Calculations with PBEsol+D3(BJ) in GPAW 26.7.0, made for one candidate at a time, are used to identify which of 10 crystals of two elements has an effective hole mass of 1.66 mₑ, within 0.08 mₑ. The geometries come from an earlier relaxation with PBEsol. Earlier calculations give the band gap of each candidate, as listed below.

| candidate | structure | band gap (eV) |
|---|---|---|
| AlN | wurtzite | 4.12 |
| CaH2 | Pnma | 2.80 |
| BSb | zinc blende | 0.67 |
| SiO2 | P4_12_12 | 5.59 |
| BaH2 | Pnma | 2.48 |
| NaN3 | C2/m | 3.90 |
| AlP | zinc blende | 1.48 |
| GaP | zinc blende | 1.53 |
| SrH2 | Pnma | 2.87 |
| SiC | zinc blende | 1.26 |

Guided by earlier results for crystals of two elements, in which a larger band gap mostly came with a larger effective hole mass, the search picks its candidates accordingly. For the first candidate, BaH2, the effective hole mass comes out as 1.07 mₑ. Too low a result leads to NaN3, a candidate with a larger band gap (3.90 eV). The calculation gives 2.29 mₑ. The last two results, on a straight line, point to a band gap near 3.17 eV. Among the candidates not yet calculated, SrH2 (2.87 eV) lies nearest and gives 2.49 mₑ. For SrH2, the result departs from the target instead of approaching it, so the band gap alone does not decide the outcome. The search goes on. Since the result exceeds the target, the next candidate is CaH2, with a smaller band gap of 2.80 eV. Its result is 1.64 mₑ. The target is met by CaH2, which gives 1.64 mₑ. In total, four runs were needed.